## Tuning the transverse strain of GaIn7Te4Se4 (Pm) by strain along [100] under uniaxial stress

We looked for the strain along [100] under uniaxial stress at which the transverse strain of GaIn7Te4Se4 (Pm) comes to −0.5 %, allowing a tolerance of 0.1 %. Each run used r2SCAN+D3(BJ) in VASP. Calculations are available only at the following settings: -2, -1, +1 and +2 %.

At −1 %, the starting point, the result is 0.3 %. The value so far is too high. Since a crystal that is stretched in one direction usually shrinks across it, the next setting to try is +2 %, which gives −0.6 %. This is within the tolerance of the target, so the search stops here after two runs. Interpolation between the runs gives about +1.67 % as the setting for exactly −0.5 %.